### A screen of crystals that contain magnesium by band gap

To find which of 10 crystals that contain magnesium reached a band gap of 0.49 eV, within 0.10 eV, candidates were calculated singly with PBEsol in FLEUR MaX-R8.1. The structures used here had first been relaxed with r2SCAN.

Each candidate's mean atomic mass was already available and is listed below.

```json
[
  {"candidate": "MgCdS2 (P-4m2)", "mean atomic mass (u)": 50.2},
  {"candidate": "MgTe (rock salt)", "mean atomic mass (u)": 76.0},
  {"candidate": "Mg2Co3Ni3C2 (P4mm)", "mean atomic mass (u)": 42.6},
  {"candidate": "MgHgPb2As4 (I-4)", "mean atomic mass (u)": 117.4},
  {"candidate": "MgNi4S6 (R-3)", "mean atomic mass (u)": 41.0},
  {"candidate": "Mg2FeH6 (Fm-3m)", "mean atomic mass (u)": 12.3},
  {"candidate": "MgCdTe2 (P-4m2)", "mean atomic mass (u)": 98.0},
  {"candidate": "MgSiO3 (R3c)", "mean atomic mass (u)": 20.1},
  {"candidate": "MgS (NiAs type)", "mean atomic mass (u)": 28.2},
  {"candidate": "MgO (zinc blende)", "mean atomic mass (u)": 20.2}
]
```

Earlier results for crystals that contain magnesium showed that those with a higher mean atomic mass mostly had a smaller band gap, and this guided the choice.

The search began with MgO, which gave 3.55 eV. Too high, and the search moved to a higher mean atomic mass, choosing MgTe (76.0 u), which gave 0.43 eV. This was the crystal in question, since its value lay within the tolerance of the target.